Calculations with SCAN in GPAW are run on 14 crystals that contain selenium in turn. The aim is a band gap of 1.74 eV. The tolerance is 0.07 eV. Structure relaxation was done in a separate step with PBE.

Each candidate's mean atomic mass is available before the search starts. The values are as follows.

```
candidate	structure	mean atomic mass (u)
ZnSe	wurtzite	72
CdSnSeS	P4/mmm	86
Rb2Na2Se3S3	Cm	55
MgHg3Se2S2	P3m1	106
MgZnSe2	R3m	62
Be3HgSeS3	P3m1	50
CdHgTeSe	Pmm2	130
Cd3SnSe2S2	P3m1	85
NaLi2TiCuSe4	P-42m	52
Zn4TeSeS2	Pm	67
Ga2Tl2Te3Se	Fmm2	126
Pb2SeS	P4/mmm	131
Cd3PbTe2Se2	Pm	120
Zn3HgSeS3	P3m1	71
```

For crystals that contain selenium, earlier results show a trend. Where the mean atomic mass is higher, the band gap is mostly smaller. The choice of candidates follows this trend.

The first calculation is for MgHg3Se2S2. The band gap is 0.00 eV.

The result lies below the target. The search moves to a lower mean atomic mass. The next candidate is NaLi2TiCuSe4, with 52 u. It yields 1.77 eV.

Its result matches the target of 1.74 eV within the tolerance. This crystal is the one sought.